The aim here is to find which of 9 films that contain cadmium has an ionisation energy of 5.981 eV within 0.030 eV, calculating the ionisation energy with PBEsol in SIESTA for one candidate at a time. Each structure entered these calculations after a prior relaxation with r2SCAN.

The table below lists the band gap of each candidate, as known from earlier calculations.

```
candidate         crystal structure    film  band gap (eV)
Cd5SeS4(11-20)                  R3m   8.3 Å          1.769
Cd4Te2SeS(11-20)                R3m   4.4 Å          2.228
Zn2CdHg2Te5(010)               Imm2   6.7 Å          1.361
Cd3TeSe2(110)                Cmc2_1   8.7 Å          1.648
HgCdTe2(110)                 Pmc2_1  11.9 Å          0.952
CdBiS2Br(100)                  C2/m  19.9 Å          0.789
CdHgTeS(11-20)                  R3m   4.4 Å          1.995
Cd5TeSe2S2(100)               I-4m2   4.3 Å          1.744
Cs4CdAsP(11-20)                 R3m  15.5 Å          0.495
```

The choice of candidates was guided by a trend seen earlier for films that contain cadmium: where the band gap is larger, the ionisation energy is mostly higher as well.

For Zn2CdHg2Te5(010), the first candidate, the calculated ionisation energy is 4.968 eV.

Being too low, the result leads to Cd5SeS4(11-20), a candidate with a larger band gap of 1.769 eV. Its calculation gives 5.987 eV.

This crystal meets the target within the tolerance and ends the search.